# Finding the thickness of a film with (001) faces that gives InCl (Cmcm) a chosen band gap

The question here is at which thickness of a film with (001) faces the band gap of InCl (Cmcm) reaches 1.948 eV, to within 0.010 eV. We answer it with rSCAN calculations in VASP. Before these calculations, all structures had been relaxed using r2SCAN. The runs are restricted to 6.7, 9, 11.2 and 13.4 Å. No other settings can be used.

The first run, at 6.7 Å, gives 2.273 eV.

The first run used the setting at one end of the range, and its value came out too high. That leaves only the settings on one side, so 9 Å is tried next. It gives 2.149 eV.

The result moved towards the target without reaching it, so 11.2 Å, further along, is next. It yields 1.982 eV.

That was a move in the right direction, though not far enough, so we go on to 13.4 Å, which gives 1.952 eV.

This meets the target of 1.948 eV within the tolerance, so no further runs are needed.